## What biaxial strain in the (100) plane gives Ag2SO4 (Fddd) the band gap we are after

We set out to find which biaxial strain in the (100) plane gives Ag2SO4 (Fddd) a band gap of 1.13 eV, within 0.01 eV, by calculating with PBEsol in VASP 6.6.1. Any answer has to come from a short list, since runs are available at -3, -2, -1 and 0 % and nowhere in between.

We begin at 0 %, which yields 1.07 eV. The search began at an extreme setting, and the result came out too low. That leaves settings on one side only. Trying -2 % next gives 1.19 eV. On a straight line through the last two points, the target falls at about -1.0 %. The closest setting we can use is -1 %, and it yields 1.13 eV. Close enough to the target of 1.13 eV, that result ends the search.

The table that follows brings together every run mentioned so far, in the order in which it was made.

```
strain (%)  band gap (eV)
0                    1.07
-2                   1.19
-1                   1.13
```